Which of the crystals that contain bromine has the wanted band gap

The task is to find, among 13 crystals that contain bromine, one with a band gap of 3.184 eV ± 0.100 eV. Candidates are calculated one by one with HSE06 in the unnamed code.

The table below gives the formation energy of each candidate, taken from earlier calculations.

```
candidate     structure  formation energy (eV/atom)
Cs2Sn2Br5Cl      Pmc2_1                     −1.3645
Cs4Sn4BrCl11         Pm                     −1.4923
CoPtBr6             R-3                     −0.5439
CsIBr2             R-3m                     −1.1224
CsSrBr3            Pnma                     −2.2370
CsBaBr3            Pnma                     −2.2950
CsPbBr3            Pnma                     −1.4638
CsGeBr3            Pnma                     −1.1951
Cs4Sn4Br5Cl7         Pm                     −1.4330
InSb2BrO4        P4/mmm                     −1.2788
CsSnBr3            Pnma                     −1.3419
Ca2AuBrO2          R-3m                     −2.1190
InBi2BrO4        P4/mmm                     −1.2786
```

In crystals that contain bromine, formation energy and band gap mostly move in opposite directions, according to earlier results. So a higher formation energy points to a smaller band gap. This guides the choice.

1. The search starts with Cs4Sn4Br5Cl7. The result is 3.607 eV.
2. The value is too high. So the next pick is InBi2BrO4, whose formation energy is higher, at −1.2786 eV/atom. It gives 2.524 eV.
3. The linear estimate from the last two results is a formation energy of about −1.3727 eV/atom. Among the remaining candidates, Cs2Sn2Br5Cl is nearest, with −1.3645 eV/atom. The result is 3.248 eV.

This crystal matches the target. The search ends after three runs.